## Finding the biaxial strain in the (0001) plane that gives Ga2Ge2Te5 (P-3m1) the wanted mean nearest-neighbour distance

Here's the question: at which biaxial strain in the (0001) plane does the mean nearest-neighbour distance of Ga2Ge2Te5 (P-3m1) reach 2.8584 Å, to within 0.0030 Å? We answer it with rev-vdW-DF2 calculations in VASP 6.6.1. Here the choice is fixed in advance: a run is possible at -1.5, 0, +1.5 and +3 % and at no other setting.

First we try 0 %, which gives 2.8409 Å. With the value too low, and given that stretching a crystal usually moves its atoms apart, the next setting to try is +1.5 %. It gives 2.8587 Å. That is within the tolerance, so we stop.